# The uniaxial stress of Ga2CdO4 (spinel) as a function of strain along [110] under uniaxial stress, with a search for a target value

I look for the strain along [110] under uniaxial stress at which the uniaxial stress of Ga2CdO4 (spinel) comes to 3.2 GPa, within 0.3 GPa, using PBE in Quantum ESPRESSO. I can give results for -2, -1, +1 and +2 % only, since these are the settings at which runs are possible.

My first run is at -2 % and yields -3.0 GPa.

The value so far is too low. Since more stretching needs more tensile stress, I moved to +1 %, which gave 1.5 GPa.

A linear estimate from the last two runs puts the target near +2.1 %, so I run at +2 %, the closest available setting. It gives 3.0 GPa.

This falls within the tolerance, so I ended the search.